Here we search for the share of Eu replaced by Ba that gives EuO (rock salt) a bulk modulus of 69 GPa, with a tolerance of 1 GPa, by running PBE calculations in the unnamed plane-wave code. Runs are available at 0, 25, 50, 75 and 100 % and at no other settings.

A first calculation at 25 % yields 86 GPa. We are above the target, so we need a second point to see the trend. At 50 % we get 78 GPa.

A linear estimate from the last two runs points to about 78 %. The nearest setting available is 75 %, and there the result is 73 GPa. The straight line through our last two points crosses the target near 95 %. Running at 100 %, the closest setting, gives 69 GPa. This lies within the tolerance, so we are done.

It helps to collect all the runs in one place, so the table below gives them in the order they were made.

| share replaced (%) | bulk modulus (GPa) |
|---|---|
| 25 | 86 |
| 50 | 78 |
| 75 | 73 |
| 100 | 69 |